One by one, 10 films with (100) faces can be calculated with r2SCAN+D3(BJ) in GPAW. The question is which of them has an ionisation energy of 4.47 eV, within 0.09 eV. Before these calculations, the crystal structures were relaxed with PBE. Earlier calculations supply one number per candidate, the band gap:

\begin{tabular}{lrrr}
\hline
candidate & crystal structure & film & band gap (eV) \\
\hline
Ga2O3(100) & C2/m & 12.1 Å & 2.6 \\
Al3AsP2(100) & Pmn2\_1 & 3.9 Å & 2.5 \\
Al3Ga2As3P2(100) & Imm2 & 8.0 Å & 1.5 \\
Al2GaP3(100) & I-4m2 & 7.8 Å & 1.7 \\
SiGeN2O(100) & P2\_1 & 9.7 Å & 3.3 \\
LiBeAs(100) & P4/nmm & 5.6 Å & 0.8 \\
CuBiSCl2(100) & Cmcm & 8.0 Å & 1.1 \\
NaLiC2(100) & Imm2 & 8.1 Å & 4.0 \\
Ga3Sb2P(100) & I-4m2 & 4.2 Å & 0.8 \\
Al2GaP2N(100) & I-4m2 & 7.3 Å & 1.3 \\
\hline
\end{tabular}

Earlier results for films with (100) faces show that those with a larger band gap mostly have a higher ionisation energy. This guides the choice of the next candidate. For Al2GaP3(100), the first candidate, the result is 5.93 eV. The value is above the target, so the next choice is LiBeAs(100), with a smaller band gap of 0.8 eV, and it gives 4.43 eV. That matches the target of 4.47 eV within the tolerance, so the search ends with this crystal.